This section searches 15 crystals of space group P2 for a crystal with a band gap of 3.322 eV, allowing a deviation of 0.100 eV. Calculations with PBEsol in Quantum ESPRESSO 7.5 are carried out for one candidate after another.

Earlier calculations give the formation energy of each candidate, as listed in the following table.

\begin{tabular}{lr}
\hline
candidate & formation energy (eV/atom) \\
\hline
LaYTa2O8 & -3.32 \\
LaYNb2O8 & -3.24 \\
HfTi2WO8 & -2.88 \\
La4Cu2AgAuSe8 & -1.30 \\
ZrHfCoNi3Si4 & -0.84 \\
Hf2TiTaO8 & -3.24 \\
GaCuW2O8 & -1.88 \\
ZrSn3O8 & -2.16 \\
InCuW2O8 & -1.84 \\
Si3SnO8 & -2.42 \\
HfSiGeSnO8 & -2.44 \\
ZrTaMoSi6 & -0.58 \\
TiVWSi6 & -0.57 \\
AlCuW2O8 & -2.12 \\
TaNbAl2O8 & -2.96 \\
\hline
\end{tabular}

For crystals of space group P2, earlier results show a general trend: where the formation energy is higher, the band gap is mostly smaller. This trend guides the choice.

Starting with GaCuW2O8, the search obtains a band gap of 0.592 eV. The value falls short of the target. The next choice is LaYTa2O8, which has a lower formation energy of −3.32 eV/atom, and the calculation gives 3.939 eV. A straight line fitted to the previous two results reaches the target at a formation energy of about −3.05 eV/atom. Of those not yet calculated, TaNbAl2O8 (−2.96 eV/atom) comes nearest and yields 3.362 eV. That result is within the tolerance, so this is the crystal that was sought.